For ZrTiN2 (P4/mmm), the biaxial strain in the (110) plane is sought at which the density equals 6.21 g/cm³ within a tolerance of 0.01 g/cm³. The calculations use SevenNet-l3i5 in SevenNet 0.13.0. At settings other than -1, -0.5, 0, +0.5 and +1 %, no runs could be done.

Starting at 0 %, one obtains 6.25 g/cm³.

It is known that stretching a crystal usually lowers its density. With the current value too high, the search therefore moves to +0.5 %, where the result is 6.21 g/cm³. The deviation from the target is now within the tolerance, and the search is concluded.